Among 9 crystals of four elements, I wanted one with a minimum direct gap of 0.8 eV, to within 0.2 eV. The minimum direct gap was calculated with PBE+D3 in CP2K 2026.2 for one candidate at a time. All structures come from an earlier relaxation with PBE.

This table gives the mean atomic mass of each candidate, known before the search.

```
candidate          mean atomic mass (u)
CaLiInF6 (P-31c)                   30.6
CaLiAlF6 (P-31c)                   20.9
CuBiSeO (P4/nmm)                   91.9
Li4SiGeS6 (Cm)                     26.7
NaLiCl2O8 (Amm2)                   19.1
SrSn2PbO6 (I-42m)                  62.8
MgZn2SnO4 (P-42m)                  42.2
Sr2AlSbO6 (Fm-3m)                  42.0
NaLi3C2O6 (C2/m)                   13.7
```

The choice follows a trend seen earlier among crystals of four elements, where a higher mean atomic mass mostly goes with a smaller minimum direct gap.

The search starts at Sr2AlSbO6, whose minimum direct gap is 1.6 eV. That is too high, so next is a crystal with a higher mean atomic mass: MgZn2SnO4, with 42.2 u. It gives 0.9 eV. This crystal fits the target within the tolerance, and I stopped the search after two runs.